We want the biaxial strain in the (0001) plane at which the density of V2AlC (P6_3/mmc) reaches 4.95 g/cm³, within 0.01 g/cm³, and we find it with PET-OMAD-S calculations in UPET 0.3.1. The runs are limited to -2, -1, 0, +1 and +2 %, and nothing in between.

We start at 0 % and get 5.01 g/cm³. Right now we are too high. Here the physics helps: stretching a crystal usually lowers its density. That points us to +2 %, which gives 4.88 g/cm³.

The linear estimate from the last two runs puts the target at about +0.9 %. So we go to +1 %, the nearest setting we have, which gives 4.94 g/cm³. That falls inside the tolerance around the target, and we are done after three runs.

This table collects the runs described above, in the order we did them.

| strain (%) | density (g/cm³) |
|---|---|
| 0 | 5.01 |
| 2 | 4.88 |
| 1 | 4.94 |